A minimum direct gap of 5.533 eV, within 0.200 eV, is to be found among 9 crystals of space group Cmcm. Calculations with r2SCAN+rVV10 in VASP are carried out for one candidate at a time. Relaxation of the crystal structures had been carried out with r2SCAN before the present calculations were made.

The following table gives the mean atomic mass of the candidates, which is available before any calculation is made.

| candidate | mean atomic mass (u) |
|---|---|
| WS3 | 70.00 |
| MgHf2O5 | 57.66 |
| CaHf2O5 | 59.63 |
| InCl | 75.13 |
| InI | 120.86 |
| InBr | 97.36 |
| SrHfO3 | 62.82 |
| WO3 | 57.96 |
| Al2O3 | 20.39 |

For crystals of space group Cmcm, a higher mean atomic mass has mostly been found to go with a smaller minimum direct gap in earlier results, and the choice of the next candidate is guided accordingly.

A value of 1.577 eV results for InI, the first candidate.

A crystal with a lower mean atomic mass is needed because the last value is too low. The choice falls on WS3 (mean atomic mass 70.00 u), which gives 0.573 eV.

Against the expectation from the rule of thumb, the value for WS3 lies further from the target. It follows that the mean atomic mass is not all that matters, and further candidates are examined. To raise the result, a crystal with a lower mean atomic mass is required, and MgHf2O5, with 57.66 u, is selected. It gives 5.392 eV.

This crystal is therefore the one that was sought, and the search ends.